The question here is which pressure brings the mean nearest-neighbour distance of GaCo (CsCl type) to 2.3769 Å within 0.0030 Å, and we address it with LDA in CP2K. Runs were possible at 0, 5, 10, 15 and 20 GPa and at no other settings, which limits the question to these points.

At 0 GPa, the initial run gives 2.4406 Å. The value so far was too high. Because pressure usually brings the atoms closer together, the next run used 10 GPa, which gave 2.4069 Å. A linear estimate from the last two runs points to about 18.9 GPa, so we run at 20 GPa, the closest available setting, and obtain 2.3788 Å. This lies within the tolerance, so the search ends here.